# Target strain normal to the plane of Mo2C (CdI2 type) and the corresponding biaxial strain in the (10-10) plane

A strain normal to the plane of −1.011 %, within 0.100 %, was sought for Mo2C (CdI2 type) by varying the biaxial strain in the (10-10) plane. All runs were performed with mBEEF in VASP. Runs are restricted to the settings -1.5, -0.75, +0.75 and +1.5 %.

A first run was made at −0.75 % and gave 0.549 %. The result up to this point was too high. This, together with the fact that a crystal that is stretched in a plane usually gets thinner across it, led to +0.75 % being calculated next, and −0.508 % was obtained.

A linear estimate from the last two runs places the target near +1.46 %. The run was made at +1.5 %, the closest setting available, and gave −0.991 %. With this, the target was reached to within the tolerance after three runs in total.